Which of 12 crystals that contain tungsten has a Fermi velocity of 4.005 ×10⁵ m/s, within 0.100 ×10⁵ m/s? To find out, we run WC calculations in Quantum ESPRESSO, one candidate per run. One thing to keep in mind is that the structures were relaxed beforehand with a different method, PBEsol. Each candidate comes with a known mean atomic mass:

| candidate | structure | mean atomic mass (u) |
|---|---|---|
| TaWN2 | Imm2 | 98.2 |
| NbW | R-3m | 138.4 |
| NiW | R-3m | 121.3 |
| ZrWN2 | P-3m1 | 75.8 |
| AlWCN | P3m1 | 59.2 |
| TaWCN | R3m | 97.7 |
| AlWCO | P3m1 | 59.7 |
| AlWAsC | P3m1 | 74.4 |
| TaW | P4/nmm | 182.4 |
| NbW | Cmme | 138.4 |
| AlWPC | P3m1 | 63.5 |
| W3Mo | P2/m | 161.9 |

Going by earlier results for crystals that contain tungsten, those whose mean atomic mass is higher mostly have a Fermi velocity that is higher. That steers the next pick.

The search opens with TaWN2, with a Fermi velocity of 5.598 ×10⁵ m/s. That is too high, so a crystal with a lower mean atomic mass comes next: AlWCN, with a mean atomic mass of 59.2 u. It gives 4.028 ×10⁵ m/s. So the search ends at AlWCN, with 4.028 ×10⁵ m/s, after two runs.